The aim is the biaxial strain in its plane at which ZnSnSe2 (single layer) has a mean nearest-neighbour distance of 2.5588 Å, within 0.0020 Å. Runs with PBEsol in GPAW 26.7.0 are used to find it. The available settings are limited to 0, +1.2, +2.4 and +3.6 %.

A first calculation at 0 % yields 2.5449 Å.

So far the value was too low. The next setting, +2.4 %, lies on the side indicated by the fact that stretching a crystal usually moves its atoms apart. Its result was 2.5709 Å.

A linear estimate from the last two results puts the target near +1.3 %. The closest setting is +1.2 %, which gives 2.5575 Å.

The value is close enough to the target, so no further run is needed. The search took three runs.